Finding the pressure at which the Fermi velocity of YSe (rock salt) is 8.23 ×10⁵ m/s, within 0.02 ×10⁵ m/s, took several PW91 calculations in Quantum ESPRESSO, which I describe below. Bear in mind that the calculations can be set up at 0, 1, 2, 3 and 4 GPa and at no other settings.

To begin with I tried 0 GPa, which gave 8.11 ×10⁵ m/s. Because the run at the end of the range already gave too low a value, the remaining candidates all lay on one side of it. Of those, 2 GPa was next, and it gave 8.34 ×10⁵ m/s. From a linear estimate based on the last two runs, the target should lie near 1.0 GPa, so I went to the nearest available setting, 1 GPa, and got 8.22 ×10⁵ m/s. Since this lies within the tolerance, the search was complete after three runs.